Among 10 point defects in crystals that contain bismuth, the aim is to find a crystal with a maximum gap near the Fermi level of 0.37 eV, within 0.03 eV. The calculations use r2SCAN+D3(BJ) in the unnamed code and treat one candidate at a time. The following table lists the change in volume per atom of each candidate, taken from earlier calculations.

| candidate | crystal structure | defect | change in volume (%) |
|---|---|---|---|
| SrBi2O6 | P-31m | S-doped, cell of 27 atoms | 3.18 |
| Hg3Bi2S2Cl8 | C2/m | 25% Pb | -0.27 |
| Bi2S2O | Cmme | I-doped, cell of 30 atoms | 3.85 |
| La3Au3Bi4 | I-43d | Cd-doped, cell of 40 atoms | 0.72 |
| Bi2Te2S | R-3m | I-doped, cell of 35 atoms | 1.32 |
| Bi3SbTe5Se | R3m | I-doped, cell of 40 atoms | 2.10 |
| Bi3SbTe3Se3 | Cm | Ti-doped, cell of 30 atoms | -1.80 |
| Bi3Sb3Te5Se4 | P1 | P-doped, cell of 30 atoms | -1.74 |
| Bi3SbTe6 | R3m | 11.1% Sn | -0.65 |
| GeBiTe3 | P-31m | Se-doped, cell of 30 atoms | -0.89 |

The search is guided by earlier results for point defects in crystals that contain bismuth, in which those with a larger change in volume per atom mostly also have a larger maximum gap near the Fermi level.

1. Starting with I-doped Bi3SbTe5Se, the calculation gives 0.50 eV.
2. The result is too high. Turning to a smaller change in volume per atom, the next candidate is Cd-doped La3Au3Bi4 (0.72 %), which gives 0.50 eV.
3. This is above the target, and Bi3SbTe6 with 11.1% Sn is chosen next for its smaller change in volume per atom of -0.65 %. It yields 0.42 eV.
4. The last two results, joined by a straight line, point to a change in volume per atom of about -1.51 %. Running P-doped Bi3Sb3Te5Se4 (-1.74 %), the nearest remaining, gives 0.42 eV.
5. The result lies above the target. The next candidate therefore has a smaller change in volume per atom: Ti-doped Bi3SbTe3Se3, at -1.80 %, which gives 0.35 eV.

With this, the search has found the crystal it was looking for after five runs.